The strain normal to the plane of PtS2 (CdI2 type) is to be brought to 1.7 %, within 0.2 %, by choosing the biaxial strain in the (10-10) plane. rVV10 calculations in VASP are used. Calculations are available only at -3, -1.5, +1.5 and +3 %.

The search starts at +1.5 %. This gives −0.8 %.
The result so far was too low. Since a crystal that is stretched in a plane usually gets thinner across it, the next run used −3 %. It gave 1.7 %.
This is close enough to the target. The search took two runs in all.